The strain along [001] under uniaxial stress is sought at which LiInO2 (I4_1/amd) has a density of 5.58 g/cm³ within 0.01 g/cm³. Each run is a PBE calculation in SIESTA 5.4.2. Runs can be performed at -2, -1, 0, +1 and +2 % and at no other setting.

A first run at 0 % yields 5.52 g/cm³. The current value is too low. It is known that stretching a crystal usually lowers its density, so the search moves to −1 % and obtains 5.55 g/cm³. By a straight line through the last two results, the target lies at about −2.0 %. Run at the nearest setting, −2 %: 5.58 g/cm³. This meets the target within the tolerance, and no further runs are needed.